Which of 12 crystals of space group R3 has a band gap of 1.498 eV, within 0.200 eV? To find out, we calculate the band gap with r2SCAN+rVV10 in VASP, one candidate at a time. Before these calculations, the structures had been relaxed with another method, PBEsol.

For each candidate we already know the mean atomic mass, as the following table shows.

| candidate | mean atomic mass (u) |
|---|---|
| Al4GaIn3O12 | 35.7 |
| AlGaIn2Se6 | 80.0 |
| Al4NiAg3 | 61.3 |
| ScFe2BiO6 | 46.2 |
| Al2GaInO6 | 33.5 |
| Co6PdPtSi8 | 55.0 |
| BaTiFe2O6 | 39.3 |
| MnGa3Co3Pb | 81.0 |
| ScAl3O6 | 22.2 |
| HfZn2SnO6 | 52.4 |
| Hf3Si3N8 | 52.3 |
| Zr3Si3N8 | 33.6 |

A useful guide here comes from earlier results for crystals of space group R3. In these, a higher mean atomic mass is mostly found together with a smaller band gap, and we chose candidates accordingly.

1. Our first choice is MnGa3Co3Pb, with a calculated band gap of 0.000 eV.
2. Since we are below the target, we look for a lower mean atomic mass. For Al4NiAg3 it is 61.3 u, and the result is 0.000 eV.
3. That lies below the target, so we move to ScFe2BiO6, which has a lower mean atomic mass of 46.2 u. The calculation gives 0.000 eV.
4. The result is below the target. Following the rule of thumb, we turn to a lower mean atomic mass and try Al2GaInO6 (33.5 u), which gives 3.762 eV.
5. Drawing a straight line through the last two results, we expect the target near a mean atomic mass of 41.1 u. The closest remaining candidate is BaTiFe2O6 (39.3 u), which yields 1.478 eV.

That matches the target of 1.498 eV, and so this crystal is the one sought. The search took five runs in total.